For 10 films with (11-20) faces, HSE06@PBE calculations in GPAW determine the ionisation energy one crystal at a time until one matches 6.34 eV within 0.07 eV. The calculations start from structures already relaxed with PBE. The table below shows the band gap of each candidate, as found in earlier calculations.

\begin{tabular}{lrrr}
\hline
candidate & crystal structure & film & band gap (eV) \\
\hline
ZnBeTeS(11-20) & R3m & 7.8 Å & 2.765 \\
Ga2CS(11-20) & R3m & 5.3 Å & 1.273 \\
CdS(11-20) & wurtzite & 12.6 Å & 2.465 \\
GaInP2(11-20) & R3m & 8.1 Å & 2.041 \\
AlBN2(11-20) & P3m1 & 8.6 Å & 3.890 \\
CsKO(11-20) & – & 8 Å, K at the surface & 1.709 \\
ZnTe(11-20) & wurtzite & 8.7 Å & 2.793 \\
BaCO3(11-20) & R3m & 8.1 Å & 5.446 \\
InAlSb2(11-20) & R3m & 11.4 Å & 1.106 \\
BaSrF4(11-20) & R-3m & 6.4 Å & 7.172 \\
\hline
\end{tabular}

For films with (11-20) faces, earlier results link a larger band gap to a higher ionisation energy in most cases, and the choice of the next candidate follows this trend.

We start with BaSrF4(11-20), whose ionisation energy comes out as 7.97 eV.

To bring the value down, the next candidate is BaCO3(11-20), with a smaller band gap of 5.446 eV. It gives 6.45 eV.

That is too high, so the next candidate has a smaller band gap: AlBN2(11-20), at 3.890 eV. It gives 6.01 eV.

The search ends without a match. The results so far and the rule that guides the search indicate that the wanted crystal should have a band gap between 3.890 eV and 5.446 eV, but no untried candidate falls in that range. The closest result is that of BaCO3(11-20), at 6.45 eV.